We search 11 crystals of space group Cm for a crystal with a bulk modulus of 34 GPa, accepting deviations up to 3 GPa. Each candidate is calculated separately with PET-OMAD-S in UPET. For each candidate, the mean nearest-neighbour distance is already known from previous calculations, as the table shows.

```
candidate    mean nearest-neighbour distance (Å)
GaIn4BP6                                   2.326
AlGa3Bi3P                                  2.548
AlGaIn2P4                                  2.405
Sc4AlInN6                                  2.180
GaIn4BSb6                                  2.615
Ba2Mg4Bi3As                                2.948
GaIn4BAs6                                  2.427
Ga3InAsN3                                  1.998
Si5SnC2                                    2.038
GaIn4Sb2P3                                 2.539
Si3Ge5Sn2                                  2.447
```

Since earlier results for crystals of space group Cm show a lower bulk modulus mostly accompanying a larger mean nearest-neighbour distance, this relation serves as a guide in the search.

For GaIn4BSb6, with which the search opens, the result is 48 GPa. Since the result lies above the target, we turn to a crystal with a larger mean nearest-neighbour distance, namely Ba2Mg4Bi3As at 2.948 Å. It gives 36 GPa. That agrees with the target of 34 GPa closely enough, so this is the crystal in question, and the search stops.